## Tuning the maximum zone-centre phonon frequency without LO shift of Sn (hcp) by pressure

Exercise: at which pressure does the maximum zone-centre phonon frequency without LO shift of Sn (hcp) reach 108.0 cm⁻¹, within 2.0 cm⁻¹? Calculations with PBE in VASP answer this. The search is restricted to 0, 1.5, 3 and 4.5 GPa, since no other settings can be run.

The first run, at 0 GPa, gives 85.6 cm⁻¹.

The first run, at an end of the range, falls short, so the remaining candidates all lie on one side of it. The next, 1.5 GPa, yields 108.3 cm⁻¹. This matches 108.0 cm⁻¹ within the tolerance, which ends the search.